Search over biaxial strain in the (100) plane for a target in-plane stress in Ta2O5 (Cmmm)

We search for the biaxial strain in the (100) plane at which the in-plane stress of Ta2O5 (Cmmm) reaches -4.97 GPa within 0.90 GPa, computing each run with RPBE in SIESTA. Runs are possible only at -2, -1, +1 and +2 %, and the search therefore stays within this set.

We start at +1 % and obtain 4.31 GPa.

The current value is too high. Since more stretching needs more tensile stress, the search moves to -1 %, which gives -4.93 GPa.

This lies within the tolerance, and the search ends after two runs.